**The pressure required for a given volume per atom of MnNiSb (half-Heusler)**

For MnNiSb (half-Heusler), the pressure is sought at which the volume per atom equals 15.357 Å³, within 0.090 Å³. Calculations with PBEsol, carried out in VASP, provide the answer. The available settings are restricted to 0, 5, 10, 15 and 20 GPa, and no intermediate values can be computed.

The first run, at 0 GPa, gives 16.424 Å³. The value obtained so far is too high. Since pressure lowers the volume per atom, the next run is made at 5 GPa, which gives 15.845 Å³. On a linear estimate from the preceding two runs, the target should be met near 9.2 GPa. The next run is at 10 GPa, the nearest setting available, and gives 15.360 Å³. This result agrees with the target of 15.357 Å³ within the tolerance, and the search ends after three runs.